## Selecting a crystal by formation energy among crystals that contain hafnium

This search looks among 12 crystals that contain hafnium for a formation energy of −1.9241 eV/atom, within 0.1000 eV/atom, calculating one candidate at a time with r2SCAN in GPAW. From earlier calculations, the volume per atom is known for every candidate:

| candidate | structure | volume per atom (Å³) |
|---|---|---|
| Hf2TaWN2 | P4mm | 14.40 |
| HfAl3 | I4/mmm | 16.92 |
| BaCaHf2O6 | Amm2 | 14.10 |
| ZrHfO4 | R-3m | 10.86 |
| Hf5Cd | P-62m | 21.97 |
| HfCo6Si2Ge4 | P-6m2 | 12.49 |
| ZrHf3TiN5 | Imm2 | 11.35 |
| NaLaHfTiO6 | F-43m | 12.65 |
| HfV2 | cubic Laves | 16.33 |
| HfTiSi3Ge | C2 | 15.53 |
| HfZnN2 | I4_1/amd | 11.35 |
| Zr2HfTiSi8 | Cm | 16.03 |

Earlier results for crystals that contain hafnium show that those with a larger volume per atom mostly have a higher formation energy, and this guides the choice. First, HfCo6Si2Ge4 is calculated, giving −0.2771 eV/atom. Since the result is too high, ZrHf3TiN5 is chosen for its smaller volume per atom (11.35 Å³). It gives −1.8906 eV/atom. The target of −1.9241 eV/atom is met by ZrHf3TiN5, with −1.8906 eV/atom, after two runs.